Out of 13 crystals of space group I-4m2, the aim was to find one with a band gap of 0.7 eV, allowing 0.1 eV. Candidates were calculated one after another with HSE06 in VASP 6.6.1. The structures used here had first been relaxed with a different method, PBEsol. For every candidate, the mean atomic mass had been known beforehand. The table below gave it.

| candidate | mean atomic mass (u) |
|---|---|
| Zn3Te2Se | 88.39 |
| Al3As2P | 43.63 |
| Cd3Hg2Se5 | 113.33 |
| TiSiSn2O8 | 36.78 |
| In3P2N | 70.07 |
| Al3AsP2 | 36.30 |
| ZrHfSi2O8 | 37.82 |
| Cu2AgCl3 | 56.89 |
| GaIn4As4P | 85.97 |
| In3SbN2 | 82.37 |
| LiCr4AsO8 | 29.85 |
| AlIn2Sb2P | 88.52 |
| Mg3Te2Se | 67.85 |

Earlier data on crystals of space group I-4m2 showed a higher mean atomic mass mostly paired with a smaller band gap. The next candidate was chosen with this in mind.

The search started with AlIn2Sb2P. Its band gap was 1.0 eV. Since the last result was too high, a candidate with a higher mean atomic mass was taken. For Cd3Hg2Se5 (113.33 u), 0.8 eV was obtained. This crystal fell within the tolerance, so the search was complete after two runs.